Searching point defects in crystals that contain titanium for a chosen substitution energy

Among 14 point defects in crystals that contain titanium, we search for one whose substitution energy equals 3.3 eV to within 0.2 eV. Each candidate is calculated in turn with HSE06 in the unnamed code. As a starting point, the following table gives the change in volume per atom of each candidate, taken from earlier calculations.

| candidate | crystal structure | defect | change in volume (%) |
|---|---|---|---|
| TiTaAl2 | P4/mmm | Ga-doped, cell of 32 atoms | -0.157 |
| Ti2AlC | P6_3/mmc | N-doped, cell of 32 atoms | -0.742 |
| Ti4O5 | I4/m | W-doped, cell of 36 atoms | 0.702 |
| Ti4Co7Ge6 | Im-3m | Si-doped, cell of 34 atoms | -0.511 |
| TiSi | Pnma | Sb-doped, cell of 32 atoms | 2.880 |
| BaTiS4 | C2/c | Zr-doped, cell of 48 atoms | 0.991 |
| Ti3Pb2O8 | C2/m | Ga-doped, cell of 26 atoms | -1.657 |
| TiCr2 | cubic Laves | Nb-doped, cell of 24 atoms | 0.493 |
| Ti10Si3Ge3 | P-62m | Al-doped, cell of 32 atoms | 0.804 |
| Ti2AlN | P6_3/mmc | P-doped, cell of 32 atoms | 3.639 |
| TiAl2O5 | Cmcm | Se-doped, cell of 48 atoms | 5.448 |
| Ti2N | I4_1/amd | S-doped, cell of 30 atoms | 3.407 |
| TiFe4Si3 | P4/mmm | Ge-doped, cell of 32 atoms | 0.785 |
| Ti2Rh | I4/mmm | V-doped, cell of 27 atoms | -0.793 |

Within point defects in crystals that contain titanium, earlier results link a larger change in volume per atom to a higher substitution energy in most cases, which offers a guide for the search.

A first calculation on V-doped Ti2Rh yields 0.5 eV.

As the value is too low, the next candidate should have a larger change in volume per atom. For Zr-doped BaTiS4, with 0.991 %, the calculation gives -0.6 eV.

The value for Zr-doped BaTiS4 went away from the target rather than toward it. Clearly the change in volume per atom is not the whole story, and the search continues. Being below the target, this result leads us to P-doped Ti2AlN, which has a larger change in volume per atom of 3.639 %. The calculation returns 3.4 eV.

Since this result falls within the tolerance, this is the crystal that was sought, found after three runs.